The reflectance at 589 nm of CaF2 (fluorite) as a function of the share of F replaced by H

We seek the share of F replaced by H at which CaF2 (fluorite) has a reflectance at 589 nm of 7.1 %. A deviation of 0.3 % is accepted. The reflectance at 589 nm is calculated with TM, using VASP 6.6.1. Runs are possible at 0, 37.5, 50, 87.5 and 100 %, and at no other setting.

The first run, at 0 %, gives 4.4 %. The value from the first run is too low. That run used the outermost setting, so nothing lies further in that direction. We therefore turn to 37.5 %, and obtain 6.6 %. Drawing a straight line through the last two points, we expect the target near 46 %. The run at 50 %, the nearest setting, gives 7.3 %. This is within the tolerance. No further run is needed.